Among 10 films that contain magnesium, one with a surface energy of 0.71 J/m² (tolerance 0.04 J/m²) is sought. The surface energy is calculated candidate by candidate using MACE-MPA-0 in MACE 0.3.16.

Each candidate's mean nearest-neighbour distance is already known from earlier work and is given in the table below.

```
candidate	crystal structure	film	mean nearest-neighbour distance (Å)
MgPbSeS(11-20)	R3m	8.0 Å	2.58
MgZn2CdO4(010)	Amm2	4.0 Å	1.99
MgZnCdO3(11-20)	P3m1	10.0 Å	1.99
Mg3HgSe2S2(11-20)	P3m1	8.3 Å	2.48
MgHf2IN3(110)	P4/mmm	4.5 Å	2.25
Mg2Zn(001)	C2/m	14.2 Å	2.80
Mg3ZnO4(11-20)	P3m1	8.2 Å	1.95
Li2MgZrO4(100)	I-4m2	4.2 Å	2.06
MgGeN2(11-20)	P3m1	12.8 Å	1.88
Mg2ZnPd(110)	Heusler	6.9 Å	2.75
```

For films that contain magnesium, previous results suggest that the surface energy is mostly lower when the mean nearest-neighbour distance is larger, and the candidates are chosen with this in mind.

First, MgZnCdO3(11-20) is calculated: 0.84 J/m².

Too high, so MgHf2IN3(110) is chosen next for its larger mean nearest-neighbour distance of 2.25 Å. Its result is 0.58 J/m².

A straight line through the last two results puts the target at a mean nearest-neighbour distance of about 2.12 Å. Of the candidates left, Li2MgZrO4(100) comes nearest (2.06 Å), and it gives 0.71 J/m².

The search is complete after three runs, as this is the crystal sought.